## A screen of crystals that contain sulfur by mean nearest-neighbour distance

The target is a mean nearest-neighbour distance of 2.3217 Å, within 0.0100 Å. There are 12 crystals that contain sulfur to choose from. Candidates are calculated one by one, using mBEEF in VASP 6.6.1.

For each candidate, the mean atomic mass is known in advance. It is shown below.

```
candidate    structure  mean atomic mass (u)
Sn4Se5S3            Cm                 80.49
GaAuSnS4           I-4                 73.38
MgPb2S3          P-3m1                 89.15
TiS          NiAs type                 39.96
CdS               P3m1                 72.23
CaWS4           I4_1/a                 58.69
MgS           P4_2/mnm                 28.18
LiGaSnS4           I-4                 46.23
SnSeS           P4/mbm                 76.58
CdS        zinc blende                 72.23
LiGaSeS     I2_12_12_1                 46.92
CdS           wurtzite                 72.23
```

Among crystals that contain sulfur, a higher mean atomic mass mostly goes with a larger mean nearest-neighbour distance. Earlier results show this. We use it to pick the next candidate. The search begins with SnSeS. The mean nearest-neighbour distance is 2.5018 Å. That is too high. So the next crystal should have a lower mean atomic mass. The choice is CaWS4, with a mean atomic mass of 58.69 u. It gives 2.3179 Å. This crystal meets the target of 2.3217 Å. The search is complete.